We are looking for a crystal among 10 crystals that contain molybdenum whose mean nearest-neighbour distance is 2.824 Å, to within 0.010 Å. Each candidate is calculated with rVV10 in the unnamed plane-wave code, one after the other.

The following table lists the mean atomic mass of each candidate, known before the search.

```
candidate,structure,mean atomic mass (u)
NbW2MoSe8,P-6m2,99
Nb3MoS8,Imm2,53
WMo3O12,Pm,41
PtMoS4,C2/m,70
NbMoSe3S,P3m1,76
TiPtMo2Te8,Pmm2,121
ZrMoTe4,P2/m,116
HfMoS4,P-6m2,67
Zr2MoSnS8,P2/m,54
VMoI6,P-31m,114
```

We let earlier results guide the search. For crystals that contain molybdenum, those with a higher mean atomic mass have mostly shown a larger mean nearest-neighbour distance.

For the first candidate, NbMoSe3S, the result is 2.562 Å. The target lies higher, so we went to a crystal with a higher mean atomic mass: NbW2MoSe8, at 99 u, which gives 2.588 Å. This falls short of the target. A candidate with a higher mean atomic mass is needed, and ZrMoTe4, with a mean atomic mass of 116 u, gives 2.831 Å. This is within the tolerance, so this crystal is the one sought.